## The strain along [001] under uniaxial stress at which SiGeO4 (Cmmm) reaches a given minimum direct gap

At what strain along [001] under uniaxial stress does the minimum direct gap of SiGeO4 (Cmmm) come to 3.062 eV, within 0.020 eV? This is answered by calculations with PBE+D3(BJ), carried out in Quantum ESPRESSO. The settings covered by the runs are -2, -1, 0, +1 and +2 %. No other settings can be checked with this data.

A first run is made at +1 %. It gives 2.853 eV. The result lies below the target. To learn which way to go, a second run is made at +2 %, giving 2.750 eV. From a straight line through the last two points, the target lies at about -1.0 %. The run at -1 %, which is closest to that, gives 3.065 eV. With 3.065 eV at -1 %, the target of 3.062 eV is reached after three runs.